Identifying a crystal with a given net spin moment per atom among crystals that contain carbon

Among 17 crystals that contain carbon, the crystal with a net spin moment per atom of 4.290 μB, within 0.100 μB, was searched for by calculating candidates individually with PBE+U in VASP 6.6.1. The volume per atom of each candidate, as obtained in earlier calculations, appears in the table below.

| candidate | structure | volume per atom (Å³) |
|---|---|---|
| GdIr4C4 | P4_2/n | 12.8 |
| Eu2CoC4 | Ibam | 15.5 |
| GdIrC2 | Pnma | 12.6 |
| Gd3Co3C | Fd-3m | 18.3 |
| Eu3MnCoC6 | P6_3/m | 14.1 |
| Gd3NiPt6C2 | P6_3/mmc | 16.3 |
| Gd2Mn17C3 | R-3m | 12.1 |
| CaMnCO4 | Ccc2 | 15.0 |
| Eu7Tl3C2 | Cmmm | 30.3 |
| Gd2Y6Rh5C12 | C2/m | 14.9 |
| GdFe4C4 | P4_2/n | 9.8 |
| Gd2Fe17C3 | R-3m | 12.3 |
| EuMoC4 | Pbam | 12.2 |
| Eu6Mg23C | Fm-3m | 26.5 |
| Gd4Ni3C5 | C2/m | 15.2 |
| Eu3Fe2C6 | P6_3/m | 13.9 |
| EuNi3C | Imma | 14.0 |

For crystals that contain carbon, previous calculations indicate that those with a larger volume per atom mostly also have a larger net spin moment per atom, and the next candidate was chosen on this basis.

We began with GdIrC2, for which the net spin moment per atom was calculated to be 1.750 μB. Since the value was too low, Eu7Tl3C2 was calculated next, its volume per atom of 30.3 Å³ being larger. The result was 4.248 μB. As the value lies within the tolerance, this is the crystal sought, found after two runs.